The question is at which biaxial strain in the (0001) plane the density of Si2GeC (P3m1) reaches 3.78 g/cm³, within 0.02 g/cm³. We answer it with PBE calculations in VASP. Only -3, -1.5, 0, +1.5 and +3 % are possible settings for a run here.

Starting from +3 %, we obtain 3.59 g/cm³. The value so far is too low. Since stretching a crystal usually lowers its density, the next setting to try is 0 %, and it gives 3.78 g/cm³. That is inside the tolerance. No further runs are needed.